Calculations with PBEsol, performed in VASP 6.6.1, are used to determine the biaxial strain in its plane at which HfSn2SeS5 (single layer) attains a film height of 3.12 Å, to within 0.01 Å. The set of settings at which calculations were possible is limited to -2.4, -1.2, 0, +1.2 and +2.4 %.

The first calculation, at 0 %, gives 3.09 Å.

This falls below the target. A second calculation, at +1.2 %, is needed to determine the direction of change, and it gives 3.05 Å.

A linear estimate from the last two runs places the target near -0.9 %. The closest setting that can be used is -1.2 %, and there the value is 3.13 Å.

With this result inside the tolerance, the search is complete after three runs.